We look for the share of Ti replaced by Hf that brings the density of states near the Fermi level of Ti3MoN2 (Imm2) to 0.720 states/eV per atom, within 0.010 states/eV per atom, calculating each setting with optB88-vdW in CP2K. Structural relaxation was done beforehand, with r2SCAN. Only the settings 0, 33.3, 50, 83.3 and 100 % are available, so the search is limited to these values.

We start at 100 % and get 0.515 states/eV per atom. The value from the first run, made at the extreme setting, is too low. With only one direction left, we take 50 % next. The result is 0.587 states/eV per atom. The step helped but was too small. A run further along, at 33.3 %, gives 0.612 states/eV per atom. This moved in the right direction, though not far enough. The next run is further on, at 0 %, and gives 0.717 states/eV per atom. This is within the tolerance, so the search ends here.

For reference, here are all the runs from this search, in the order they were carried out:

```
share replaced (%)  DOS within 0.4 eV of the Fermi level (states/eV per atom)
100                                                                     0.515
50                                                                      0.587
33.3                                                                    0.612
0                                                                       0.717
```